Which of 11 crystals of three elements has a band gap of 0.868 eV, within 0.090 eV? Candidates are calculated one by one with PBE+D3(BJ) in CP2K 2026.2. All structures were relaxed with PBEsol before these calculations. Available beforehand: mean atomic mass for every candidate.

```
candidate          mean atomic mass (u)
NaLi2S3 (Amm2)                       22
AlGa2P3 (P3m1)                       43
Al5As2P3 (Cm)                        38
Mg2Zn3O5 (R3m)                       32
Zn3HgS4 (P3m1)                       66
Na6Te5O (P31m)                       66
Ga2InAs3 (Cmc2_1)                    80
MgSnO3 (R32)                         38
NaAg4Bi2 (R-3m)                     125
Na3SbO3 (I-43m)                      34
In2AgAu (Pmma)                      134
```

Earlier results on crystals of three elements show a trend: where mean atomic mass is higher, band gap is mostly smaller. Candidates are chosen with this in mind.

First candidate: Na3SbO3. Band gap: 3.057 eV. The result is above target, so NaAg4Bi2, with a higher mean atomic mass of 125 u, is next. It gives 0.000 eV. Result too low. Next candidate Ga2InAs3, mean atomic mass 80 u, lower than before. Result 0.000 eV. This lies below the target. A crystal with a lower mean atomic mass is tried next: AlGa2P3, at 43 u. The result is 1.520 eV. This is too high, so a crystal with a higher mean atomic mass comes next: Zn3HgS4, whose mean atomic mass is 66 u. It gives 0.921 eV. This crystal is the one the search was looking for.